Here it is shown how the share of Ga replaced by Al can be found at which the entropy at 298 K of Ga2Au (antifluorite) equals 37.3 J/(K·mol of atoms) to within 0.6 J/(K·mol of atoms). Each run is a calculation with PBEsol in VASP 6.6.1. It should be kept in mind that runs are possible at 0, 37.5, 50, 75 and 100 % and at no other settings.

The first run is made at 0 %, and a value of 41.8 J/(K·mol of atoms) is obtained. A value that is too high was found at the first setting, which lies at the edge of the available range. All remaining candidates are on one side of it. 50 % is therefore chosen, and the result is 35.4 J/(K·mol of atoms). A linear estimate from the last two runs puts the target at about 35 %. Since the nearest setting that can be used is 37.5 %, the next run is made there. It gives 37.0 J/(K·mol of atoms). The result is close enough to the target, 37.3 J/(K·mol of atoms), and no further runs are needed. In total, three runs were made.